## Adjustment of strain along [001] under uniaxial stress to reach a set minimum optical phonon frequency for TaAl (P4/mmm)

The aim was to find the strain along [001] under uniaxial stress at which the minimum optical phonon frequency of TaAl (P4/mmm) reached 212 cm⁻¹, within 1 cm⁻¹. This was determined by calculations with PET-OMat-S in UPET. The available settings were limited to -1, 0, +1 and +2 %, and no runs were made at other values.

The run at 0 % came first and gave 214 cm⁻¹.

The result was too high, and by itself it could not show the direction to take. A run at +1 % followed and gave 211 cm⁻¹.

This met the tolerance, and the search stopped after two runs.

Interpolated between the runs, 212 cm⁻¹ itself would have been obtained at about +0.67 %.